At what share of In replaced by Ga does the volume per atom of InSb (zinc blende) reach 34.56 Å³, within 0.30 Å³? Calculations with PBEsol in Quantum ESPRESSO answer this. Calculations can be done for 0, 25, 50, 75 and 100 % and for no other setting.

A first calculation at 50 % gives 31.43 Å³.
This is too low. With a single run the direction is unknown, so we test 75 % and get 29.96 Å³.
The last step went the wrong way. So we try 25 %, on the other side, and get 32.98 Å³.
The step helped but fell short. Continuing to 0 % gives 34.56 Å³.
This is within the tolerance. The search ends.